# Finding the biaxial strain in the (0001) plane that gives Sb2TeSeS (R3m) a chosen density

The aim is to find the biaxial strain in the (0001) plane that brings the density of Sb2TeSeS (R3m) to 5.819 g/cm³, to within 0.006 g/cm³. Each run is a calculation with r2SCAN+rVV10 in VASP 6.6.1. Calculations are available only at -2.25, -1.5, -0.75 and 0 %.

The first run, at 0 %, gives 5.734 g/cm³. The value found up to this point is too low. Stretching a crystal usually lowers its density, so the search moves to -1.5 %, where the result is 5.818 g/cm³. That is close enough to the target of 5.819 g/cm³, and the search stops here.